Among 10 crystals of space group Pm, one with a density of 12.27 g/cm³, within 0.30 g/cm³, is sought. Calculations with MACE-MPA-0 in MACE 0.3.16 are run one candidate at a time.

The table below gives the mean atomic mass of each candidate, which is already known.

| candidate | mean atomic mass (u) |
|---|---|
| ZrHf2TiO8 | 52.0 |
| HfSi2Ge3N8 | 40.3 |
| GeSn2C | 80.5 |
| Fe3Ir3AsP2 | 97.9 |
| Ni3Pd2PtSi3 | 74.3 |
| Al4Ga4Sb3As5 | 70.4 |
| NiPd5SiGe2 | 84.9 |
| AlGaPN | 35.4 |
| CoNi2PtSi4 | 60.5 |
| HfTaSiGe | 115.0 |

Earlier results for crystals of space group Pm show a trend. Those with a higher mean atomic mass mostly have a higher density. We use this to guide the choice. Ni3Pd2PtSi3 is the first candidate. It gives 9.40 g/cm³. Too low. A crystal with a higher mean atomic mass is next. Fe3Ir3AsP2 has 97.9 u and gives 12.24 g/cm³. This crystal is the one we looked for. The search ends here.